Sought: the biaxial strain in the (0001) plane at which the in-plane stress of AlBN2 (R3m) reaches 2.8 GPa, within 0.6 GPa. This is answered by calculations with PET-MAD-S 1.6 in UPET. Only the settings -1, -0.5, +0.5 and +1 % can be used for runs.

The first run is made at -0.5 %. Result: -3.3 GPa.

So far the result is too low. It is known that more stretching needs more tensile stress. The next setting was therefore +0.5 %, which gave 2.8 GPa.

With this, the target of 2.8 GPa is matched within the tolerance. The search ends here.